Which of 8 crystals that contain zinc has a band gap of 3.49 eV, within 0.09 eV? We calculate the band gap with B3LYP in the unnamed plane-wave code, one candidate after another. A relaxation with r2SCAN provides the crystal structures used here. Each candidate comes with a known mean atomic mass, collected in the table below.

| candidate | structure | mean atomic mass (u) |
|---|---|---|
| ZnAg2SiS4 | Pmn2_1 | 54.68 |
| ZnCu2SiS4 | Pmn2_1 | 43.60 |
| BaZnF4 | Cmc2_1 | 46.45 |
| TiZnO3 | R-3 | 32.25 |
| ZnAu2SiS4 | Pmn2_1 | 76.96 |
| MgZn4O5 | I4/mmm | 36.58 |
| Li2ZnSiS4 | Pmn2_1 | 29.45 |
| Zn3Cd2Te3Se2 | Cm | 96.17 |

Among crystals that contain zinc, a higher mean atomic mass mostly goes with a smaller band gap, according to earlier results. The search uses this to pick the next candidate.

The search starts at ZnCu2SiS4, whose band gap is 3.02 eV. The result is too low. A lower mean atomic mass points to MgZn4O5, with 36.58 u, and the calculation gives 3.48 eV. With this value within the tolerance, the search has found its crystal after two runs.